You want to know which of 12 films that contain nitrogen comes to a surface energy of 1.28 J/m², give or take 0.09 J/m². I work through them one at a time with WC in SIESTA 5.4.2. We already have the mean nearest-neighbour distance for every candidate from earlier calculations. They are:

| candidate | crystal structure | film | mean nearest-neighbour distance (Å) |
|---|---|---|---|
| In2PN(11-20) | P3m1 | 5.8 Å | 2.235 |
| In3As2N(100) | Imm2 | 8.0 Å | 2.314 |
| SrLi4N2(110) | I4_1/amd | 5.4 Å | 2.000 |
| Y2Si3N4O3(100) | P-42_1m | 7.6 Å | 1.738 |
| ScInN2(110) | P4/mmm | 4.6 Å | 2.190 |
| MgZn2N2(11-20) | P-3m1 | 6.6 Å | 1.901 |
| FeN(110) | zinc blende | 9.0 Å | 1.782 |
| Ta3N5(010) | Cmcm | 10.2 Å | 1.947 |
| ZrN(10-10) | NiAs type | 8.2 Å | 2.230 |
| Si3N4(0001) | P6_3/m | 5.8 Å | 1.674 |
| MgSnN2(11-20) | P-6m2 | 3.7 Å | 2.114 |
| TiMoN(110) | I4_1md | 4.4 Å | 1.961 |

Earlier results for films that contain nitrogen show that those with a larger mean nearest-neighbour distance mostly have a lower surface energy, and I use that to guide the choice.

The first candidate is MgZn2N2(11-20), with a surface energy of 1.77 J/m². The value is too high. Next is SrLi4N2(110), with a larger mean nearest-neighbour distance of 2.000 Å, and it gives 1.32 J/m². This meets the target 1.28 J/m² within the tolerance, and the search ends with this crystal.